This section determines the thickness of a hydrogen-capped film with (110) faces that brings the band gap of GeSn (zinc blende) to 1.02 eV, to within 0.05 eV, using r2SCAN as implemented in VASP 6.6.1. All structures had first been relaxed using PBEsol, and these calculations start from the relaxed geometries. Calculations are available only at the settings 4.3, 6.5, 8.6 and 10.8 Å.

At 4.3 Å, the first calculation yields 1.82 eV.

First run: extreme setting, value too high. Only the settings on one side remain, so 6.5 Å comes next. Result: 1.25 eV.

Since the previous step was in the right direction but too short, the search goes further, to 8.6 Å, where the result is 1.01 eV.

Since this value is within the tolerance of the target value, no further runs are needed.